The goal is to find the pressure at which the lattice parameter a of WSiO5 (I4mm) comes to 4.8856 Å, give or take 0.0030 Å. The tool for this is PBEsol, run in GPAW 26.7.0. The calculations could be run only at 0, 5, 10, 15 and 20 GPa.

The search begins at 15 GPa, which gives 4.8719 Å. The value stands too low at this point. Because pressure usually shortens the lattice parameters, the right move is clear. The search goes to 10 GPa. There it finds 4.8838 Å. This result is close enough to the target of 4.8856 Å. The search is over after two runs.